The aim was to find the share of Ta replaced by Bi at which Ta2O5 (Cmmm) has a lattice parameter a of 3.8511 Å, to within 0.0040 Å, using PBEsol calculations in CP2K. The available runs are restricted to 0, 8.33, 12.5 and 25 %, and intermediate settings were not computed.

We started at 25 %, which gives 3.9050 Å. With the first run at an extreme setting giving too high a value, there was only one way to go, and 12.5 % was run next, giving 3.8628 Å.

From a straight line through the two latest points, the target should lie at about 9.0 %. The closest setting, 8.33 %, gives 3.8510 Å. That is close enough to the target, 3.8511 Å, and the search stops here after three runs.

Taken together, the runs described above are shown in the table below in the sequence in which they were done.

```
share replaced (%)	a (Å)
25	3.9050
12.5	3.8628
8.33	3.8510
```